The question is which pressure gives Ni3PtSi4 (Pm) a lattice parameter b of 3.4101 Å, allowing a deviation of 0.0020 Å. I answer it with GPAW, at the PBE level. Only the settings 0, 2.5, 5 and 7.5 GPa are open to calculation.

The run at 0 GPa comes first and gives 3.4350 Å. I next try 2.5 GPa, because the current value is too high and pressure usually shortens the lattice parameters. The run gives 3.4232 Å. A linear estimate from the last two runs puts the target near 5.3 GPa. I run at 5 GPa, the closest available setting, and get 3.4108 Å. The result falls inside the tolerance, and I stop the search at this point.

I list all runs described above in the order in which I made them.

| pressure (GPa) | b (Å) |
|---|---|
| 0 | 3.4350 |
| 2.5 | 3.4232 |
| 5 | 3.4108 |